# MoSnS4 (P-6m2): finding the biaxial strain in the (0001) plane that gives the wanted minimum optical phonon frequency

At what biaxial strain in the (0001) plane does the minimum optical phonon frequency of MoSnS4 (P-6m2) reach 34.6 cm⁻¹, within 0.2 cm⁻¹? We answer this with PBE+D3(BJ) calculations in GPAW. Only a fixed set of settings can be run: -0.75, 0, +0.75 and +1.5 %.

Our first setting is 0 %. It gives 35.1 cm⁻¹. We are above the target, but one run gives no direction. The second run, at +0.75 %, gives 34.5 cm⁻¹. The search ends here, after two runs, since this result meets the target within the tolerance. If we interpolate between the runs, the value hits exactly 34.6 cm⁻¹ at about +0.625 %.